Screening crystals of space group Cmc2_1 for a target band gap

We searched among 9 crystals of space group Cmc2_1 for one with a band gap of 2.4 eV, within 0.1 eV, calculating the band gap with WC in Quantum ESPRESSO for one candidate at a time. The geometries underlying these results were relaxed with PBEsol in a preceding step.

Each candidate's mean atomic mass was known beforehand and is given in the table below.

```
candidate,mean atomic mass (u)
Ba2PbP2,109
RbKS3,44
Mg3TeSe2,60
BaSrSnO4,58
Ba2PbAs2,126
Ba2PbBi2,180
BaMo2Se2O11,41
Ba2PbSb2,145
YInPb2Se5,113
```

Among crystals of space group Cmc2_1, earlier results indicate that a higher mean atomic mass is mostly accompanied by a smaller band gap. This relation was used to select the next candidate. The search started with RbKS3, whose band gap comes out as 1.3 eV. This is below the target, so we turned to a crystal with a lower mean atomic mass, namely BaMo2Se2O11 (41 u), which gives 2.4 eV. The crystal thus meets the target of 2.4 eV within the tolerance and is the one the search was aimed at.